At what isotropic strain does the band gap of KF (rock salt) equal 5.43 eV to within 0.04 eV? This is determined by PBE calculations in the unnamed code. Calculations are available only at the following settings: -5.94, -3, -2.09, 0, +4.05 and +4.79 %.

A first calculation at 0 % returns 5.96 eV.

The value exceeds the target, and the direction of the dependence is not yet known. A second run at +4.05 % gives 5.40 eV. The result lies within the tolerance, so the search ends here.